**Setting the density of WMoTe4 (C2/m) by means of strain along [010] under uniaxial stress**

Runs with rev-vdW-DF2 in VASP 6.6.1 are used to find the strain along [010] under uniaxial stress at which WMoTe4 (C2/m) reaches a density of 8.646 g/cm³. A deviation of up to 0.006 g/cm³ is accepted. Calculations are available only at -0.75, 0, +0.75 and +1.5 %.

The starting point is 0 %. There the value is 8.606 g/cm³. A result that is too low calls for a change of setting. The change is chosen because stretching a crystal usually lowers its density. −0.75 % is taken next. It yields 8.647 g/cm³. The result matches the target of 8.646 g/cm³ within the tolerance. No further run is needed. By interpolation, the setting for exactly 8.646 g/cm³ is about −0.732 %.